### Finding the biaxial strain in the (001) plane that gives CaMgAl8Co2 (Cmmm) a desired volume per atom

We want to find the biaxial strain in the (001) plane at which CaMgAl8Co2 (Cmmm) has a volume per atom of 17.19 Å³, to within 0.03 Å³, using LDA calculations in CP2K. Calculations are available only at the following settings: -1, 0, +1 and +2 %.

At 0 %, the first run gives 16.89 Å³. With the result too low, we can rely on a simple physical fact: stretching a crystal usually gives it more volume. The setting that this suggests next is +2 %, and it gives 17.20 Å³.

With 17.20 Å³ at +2 %, the target of 17.19 Å³ is met, and the search ends after two runs. If exactly 17.19 Å³ is wanted, interpolation between the runs suggests about +1.94 %.